# Looking through crystals of three elements for the right band gap

Which of 11 crystals of three elements has a band gap of 0.48 eV, to within 0.07 eV? We calculate the band gap for one candidate at a time, using AM05 in SIESTA 5.4.2. Before we begin, it helps to look at the formation energy of each candidate, known from earlier calculations.

```
candidate         structure  formation energy (eV/atom)
SnPbO3     cubic perovskite                       -1.28
Zn3Sn2O5               Imm2                       -1.31
GaBP2                 P-4m2                       -0.22
Si3Sn2C                Imm2                        0.46
Ga2Au2C3                R3m                        1.15
Ta3MoN2                P3m1                       -0.85
Al5AsP4                 R3m                       -0.50
NiCu2Sn              P2_1/m                       -0.04
Ga3In5S8                 C2                       -0.46
Si4GeSn              C222_1                        0.08
Si3CO8                 P3m1                       -2.12
```

In earlier results for crystals of three elements, the formation energy and the band gap mostly move in opposite directions, with a higher formation energy going with a smaller band gap. This tells us which candidate to pick. We start with Si3Sn2C, whose band gap comes out as 0.00 eV. We are below the target, so we go to Si4GeSn, whose formation energy is lower at 0.08 eV/atom. This gives 0.42 eV. That falls within the tolerance, so the search among the crystals is complete.